Here are 16 crystals of space group P4/nmm that contain oxygen. We want one whose volume per atom comes to 16.7 Å³, within 0.5 Å³. Candidates are calculated one after another with SevenNet-l3i5 in SevenNet 0.13.0.

The following table lists the known mean atomic mass of each candidate:

```
candidate	mean atomic mass (u)
Na2InH4ClO4	22
Mg3SiO5	20
BaSrZrHfO6	59
CuSnO2	54
YZnAsO	61
NaBiTeO	94
MgZn2SiO5	29
InBiTeO	117
LiPbOF	62
CuGeO2	42
YOF	41
BaSrHfTiO6	55
AgBiTeO	115
Na2BH4ClO4	13
WMoO6	47
NaAgO	49
```

Among crystals of space group P4/nmm that contain oxygen, a higher mean atomic mass usually goes with a larger volume per atom. The search uses this as a guide.

1. We start with YZnAsO. The calculation gives 17.7 Å³.
2. The result is too high. The next pick is CuSnO2, with a lower mean atomic mass of 54 u. It returns 16.5 Å³.

The result falls within the tolerance. This is the crystal the search set out to find.